The question here is which pressure gives NiCuAgSn (R3m) a volume per atom of 14.8 Å³, within 0.1 Å³, and we settled it with MACE-MPA-0 calculations in MACE. The available runs are restricted to 0, 5, 10 and 20 GPa, and intermediate settings were not computed.

The first run, at 0 GPa, gives 15.6 Å³.

It is known that pressure lowers the volume per atom. As the value so far is too high, the search turned to 5 GPa, where the result was 15.0 Å³.

That step went the right way but not far enough, so we moved further to 10 GPa, which gives 14.5 Å³.

The neighbouring settings 5 GPa and 10 GPa bracket the target of 14.8 Å³, but both results fall outside the tolerance, and the search stops without a match. The nearest result is 15.0 Å³ at 5 GPa. Joining the two results by a straight line gives about 7.0 GPa for the target.